Among 11 crystals of two elements, we look for a mean nearest-neighbour distance of 2.161 Å within 0.030 Å, running MACE-MPA-0 calculations in MACE for one candidate at a time. We already know the mean atomic mass of all candidates, as the following table shows.

| candidate | mean atomic mass (u) |
|---|---|
| CuPt (CsCl type) | 129 |
| NbPt2 (Immm) | 161 |
| Ir3Mo7 (P3m1) | 125 |
| FeGe (zinc blende) | 64 |
| In2O3 (Ia-3) | 56 |
| AgAu (P4/mmm) | 152 |
| CuAg (R-3m) | 86 |
| ScCl3 (ReO3 type) | 38 |
| NiB (NiAs type) | 35 |
| TiNi3 (Cu3Au type) | 56 |
| Ba2O3 (I4_1md) | 65 |

The choice follows a trend from earlier results for crystals of two elements: where the mean atomic mass is higher, the mean nearest-neighbour distance is mostly larger.

First we calculate Ba2O3 and obtain 2.208 Å.

Too high. We therefore turn to In2O3, whose mean atomic mass is lower at 56 u, and obtain 2.169 Å.

With this result the crystal matches 2.161 Å, and the search stops after two runs.